### Locating a chosen shear modulus within crystals that contain indium

The aim of this search is a shear modulus of 26 GPa within 1 GPa among 11 crystals that contain indium. The shear modulus of each candidate was calculated individually with MACE-MPA-0 in MACE.

For reference, the candidates and their volume per atom, known from earlier calculations, are:

| candidate | structure | volume per atom (Å³) |
|---|---|---|
| BaIn2SbP | P6_3mc | 33.0 |
| AlIn3N4 | P3m1 | 14.7 |
| AlGa2In2Sb3As2 | Cm | 29.7 |
| Al3InPd2 | Fmm2 | 17.2 |
| Al2Ga3InSb4As2 | Cm | 28.7 |
| YSc3Ga3In2As9 | P31m | 21.4 |
| MgZnIn4O8 | F-43m | 13.2 |
| ScInAg2O4 | P-3m1 | 14.9 |
| Al2GaInSb4 | Cm | 31.3 |
| ScGaInAs3 | I4mm | 22.6 |
| InAu4Sb | F-43m | 21.3 |

I picked the next candidate using a trend seen in earlier results for crystals that contain indium, where those with a larger volume per atom mostly have a lower shear modulus.

The shear modulus of AlGa2In2Sb3As2, the first candidate, is 23 GPa.

The value is below the target. Moving to a smaller volume per atom, I calculated Al2Ga3InSb4As2, whose volume per atom is 28.7 Å³, and found 26 GPa.

With this result, the crystal meets the target value 26 GPa, and no further candidates were needed.